# Screening crystals of space group Amm2 that contain selenium for a target mean nearest-neighbour distance

Calculations with PBEsol, performed in VASP 6.6.1 for one candidate at a time, are used to find which of 9 crystals of space group Amm2 that contain selenium has a mean nearest-neighbour distance of 2.4955 Å to within 0.0100 Å.

As a basis for the selection, the table lists the previously known mean atomic mass of each candidate.

| candidate | mean atomic mass (u) |
|---|---|
| NbSe2F | 67 |
| GaInCd4Ag2Se8 | 93 |
| Zn2Pb6Te5Se3 | 141 |
| Cd4Te3Se | 114 |
| Mg4Te2SeS | 58 |
| CdHgTeSe | 130 |
| CdHg3TeSeS2 | 123 |
| ZrTeSe5 | 88 |
| ZnCd3Se4 | 90 |

Earlier results for crystals of space group Amm2 that contain selenium show that those with a higher mean atomic mass mostly have a larger mean nearest-neighbour distance. This guides the choice of candidates.

The first candidate is Cd4Te3Se, with a calculated mean nearest-neighbour distance of 2.7270 Å. Since the result is too high, the search moves to a lower mean atomic mass. The candidate ZrTeSe5, whose mean atomic mass is 88 u, gives 2.5915 Å. Drawing a straight line through the two most recent results, one expects the target at a mean atomic mass of roughly 70 u. Among those left, NbSe2F (67 u) is nearest, and its result is 2.2307 Å. The screening stops here without a result. Taken together, the computed values and the selection rule indicate a mean atomic mass between 67 u and 88 u for the wanted crystal, and none of the candidates still untried lies in that range. The value closest to the target of 2.4955 Å was 2.5915 Å, obtained for ZrTeSe5.